# Finding the biaxial strain in the (0001) plane that gives BeF2 (P3_121) the wanted minimum direct gap

At which biaxial strain in the (0001) plane does the minimum direct gap of BeF2 (P3_121) reach 8.686 eV, within 0.006 eV? I ran WC calculations in GPAW 26.7.0 to find out. These runs start from structures that PBEsol had already relaxed. Calculations were possible at -0.75, 0, +0.75 and +1.5 %, and at no other settings.

Run 1 at 0 % comes out at 8.645 eV. That's too low, and one run doesn't show which way to go, so the next is at +0.75 %. It gives 8.606 eV. A linear estimate gives about −0.79 %. The closest available setting is −0.75 %, with 8.687 eV. Good enough. The search ends here, after three runs in total.